This entry searches 8 films that contain indium for an electron affinity of 4.56 eV within 0.04 eV, calculating one candidate at a time by r2SCAN+rVV10 in the unnamed code. The structures used here had been relaxed beforehand with PBEsol, not with the method of the calculations themselves. For each candidate, the table gives its band gap from earlier calculations.

```
candidate          crystal structure    film  band gap (eV)
AlIn4As2P3(11-20)                R3m   4.2 Å            2.0
La2ScInO6(010)                P2_1/c  11.7 Å            3.3
AlGaInSb2P(110)               C222_1  17.2 Å            1.0
AlIn2Cu3O6(100)                 C2/m  10.1 Å            0.6
In3AsPN(11-20)                  P3m1   6.0 Å            0.7
AlInCu2O4(10-10)               P-3m1   8.0 Å            0.6
AlInAsP(11-20)                   R3m  16.3 Å            1.2
GaIn3AsN3(11-20)                P3m1   7.1 Å            0.1
```

The choice is guided by a trend seen earlier for films that contain indium. Where the band gap is larger, the electron affinity is mostly smaller. AlInAsP(11-20) comes first and gives 4.08 eV. The result stays under the target, so the next candidate should have a smaller band gap. For AlIn2Cu3O6(100), with 0.6 eV, I get 4.42 eV. That is too low, so I turn to a crystal with a smaller band gap: GaIn3AsN3(11-20), whose band gap is 0.1 eV. It gives 4.58 eV. The search is complete after three runs, since this is the crystal sought.